# Searching crystals of space group P4mm for a target density

The task is to find a crystal with a density of 12.7 g/cm³, within 0.3 g/cm³, among 12 crystals of space group P4mm. Calculations run one by one with r2SCAN in the unnamed code.

Each candidate's mean atomic mass is known in advance:

| candidate | mean atomic mass (u) |
|---|---|
| AgBiO2 | 87.21 |
| LaAg2SbSe2O2 | 83.29 |
| Ca2In3As3 | 81.17 |
| MnFeCoNi | 57.10 |
| TiCuRhW | 99.54 |
| Ti2CuRu | 65.09 |
| Cu2AgPt | 107.51 |
| TiTaAlW | 109.91 |
| ZrSnPb2O6 | 72.03 |
| TiAlIrRu | 92.03 |
| W2SO5 | 59.97 |
| CuPtMo2 | 112.63 |

Earlier results for crystals of space group P4mm show a trend. Those with a higher mean atomic mass mostly have a higher density. This guides the choice of the next candidate.

Candidate 1 is W2SO5. The calculated density is 5.5 g/cm³. Too low. So the next pick has a higher mean atomic mass. CuPtMo2, with 112.63 u, gives 12.7 g/cm³. This crystal fits. The search is complete after two runs.